Ba4Ti3O10 (Cmce): transverse strain against strain along [010] under uniaxial stress

For Ba4Ti3O10 (Cmce), the transverse strain depends on the strain along [010] under uniaxial stress. Using PBEsol in VASP, we search for the strain along [010] under uniaxial stress that gives -0.247 %, within 0.050 %. Consider only -2.4, -1.2, +1.2 and +2.4 %, since runs at any other setting are not possible here.

The first run, at -1.2 %, gives 0.247 %.

With the value too high, the next setting is chosen on the side indicated by the fact that a crystal that is stretched in one direction usually shrinks across it. This is +2.4 %, and the result is -0.418 %.

The line through the two most recent results meets the target at roughly +1.5 %. Rounded to an available setting, this is +1.2 %, giving -0.220 %.

This meets the target of -0.247 % within the tolerance. The search ends after three runs.